**Finding the strain along [100] under uniaxial stress that gives WAs2 (C2/m) its target volume per atom**

This search fixes the strain along [100] under uniaxial stress for which WAs2 (C2/m) reaches a volume per atom of 17.35 Å³, give or take 0.02 Å³. Calculations: PBE, VASP. The only settings we can calculate are -1.5, 0, +1.5 and +3 %.

First run at +1.5 %: 17.48 Å³. The value so far is too high. Since stretching a crystal usually gives it more volume, the next run moves to -1.5 %, which gives 17.20 Å³. Drawing a straight line through the last two points puts the target near +0.1 %. At 0 %, the nearest option, we obtain 17.34 Å³. Done after three runs: 0 % yields 17.34 Å³, close enough to 17.35 Å³.